### Search over pressure for a target Fermi velocity in TiCu (P4/nmm)

At which pressure does the Fermi velocity of TiCu (P4/nmm) come to 3.858 ×10⁵ m/s, within 0.007 ×10⁵ m/s? We answer this with PBEsol runs in the unnamed plane-wave code. The setup allows runs at 0, 1.5, 3, 4.5 and 6 GPa and at no other settings.

We begin with 0 GPa, which yields 3.816 ×10⁵ m/s. Since the first run already uses an extreme setting and its value is too low, the search can only move one way. 3 GPa is next and gives 3.891 ×10⁵ m/s. Drawing a straight line through the last two points puts the target near 1.7 GPa. At 1.5 GPa, the nearest option, we obtain 3.854 ×10⁵ m/s. With 3.854 ×10⁵ m/s at 1.5 GPa, the 3.858 ×10⁵ m/s target is met after three runs.

Here are the runs from this entry, in the order they ran.

```json
[
  {"pressure (GPa)": 0, "mean Fermi velocity (×10⁵ m/s)": 3.816},
  {"pressure (GPa)": 3, "mean Fermi velocity (×10⁵ m/s)": 3.891},
  {"pressure (GPa)": 1.5, "mean Fermi velocity (×10⁵ m/s)": 3.854}
]
```